# Finding the biaxial strain in the (001) plane that gives Li3SbO4 (I4/mmm) a target volume per atom

For Li3SbO4 (I4/mmm), the goal is a volume per atom of 9.351 Å³ within 0.010 Å³, and PBEsol calculations in the unnamed code are used to find the biaxial strain in the (001) plane that achieves it. Only the settings 0, +0.8, +1.6 and +2.4 % were available for the calculations, and any answer must be drawn from them.

The search opens with a run at 0 %, which gives 9.185 Å³.

The value so far was too low. Because stretching a crystal usually gives it more volume, the next run used +0.8 %, which gave 9.262 Å³.

Following a linear estimate of about +1.72 % from the last two runs, we take the closest available setting, +1.6 %, which gives 9.347 Å³.

The value is therefore acceptable, and the search concludes after three runs in total.